For BaCo2As2 (I4/mmm) we seek the biaxial strain in the (001) plane that brings its density of states near the Fermi level to 0.730 states/eV per atom, allowing a tolerance of 0.010 states/eV per atom. The calculations are run with PBEsol in the unnamed code. Only the settings 0, +1.5, +3 and +4.5 % can be computed. Intermediate values are not available.

The first run, at 0 %, gives 0.940 states/eV per atom. The opening run, at an extreme setting, gave too high a value. That leaves settings on a single side. Next is +1.5 %, with a result of 0.863 states/eV per atom. A linear estimate from the last two runs puts the target at roughly +4.1 %. The nearest setting we can use is +4.5 %, and there the result is 0.688 states/eV per atom. The target lies between the results at +1.5 % and +4.5 %, so the next run is at +3 %, between the two. It gives 0.759 states/eV per atom. The search therefore ends without a setting that satisfies the tolerance. Settings +3 % and +4.5 % are neighbours and their results bracket 0.730 states/eV per atom, yet both miss it by too much. The best we can offer is +3 %, with 0.759 states/eV per atom, and a linear estimate puts the target at about +3.6 %.